A search among crystals that contain silicon for a given volume per atom

The goal is a volume per atom of 8.91 Å³, within 0.60 Å³, among 10 crystals that contain silicon. The candidates are calculated one by one with LAK in VASP.

We already have the mean atomic mass for all candidates, and it is listed here.

| candidate | mean atomic mass (u) |
|---|---|
| SiSn (Pmma) | 73.4 |
| Si4Ge3Sn (Pmm2) | 56.1 |
| Ti2SiGe (C2/m) | 49.1 |
| Ti4TaSiGe6 (P2) | 69.7 |
| Si3SnO8 (C2/m) | 27.6 |
| Ti2Si3Ge (C222) | 42.1 |
| Hf2TiSiO8 (I-4m2) | 46.7 |
| MgSiO3 (Cmcm) | 20.1 |
| IrRuSiGe (P4mm) | 98.5 |
| Si7Ge (P-4m2) | 33.7 |

Since earlier results for crystals that contain silicon show that those with a higher mean atomic mass mostly have a larger volume per atom, we let the mean atomic mass guide which candidate comes next.

1. The first candidate is MgSiO3, and its volume per atom comes out as 8.17 Å³.
2. Because the result is too low, we choose Si3SnO8 next, whose mean atomic mass of 27.6 u is higher. Its value is 8.87 Å³.

This is the crystal we were looking for, so the search ends here, after two runs.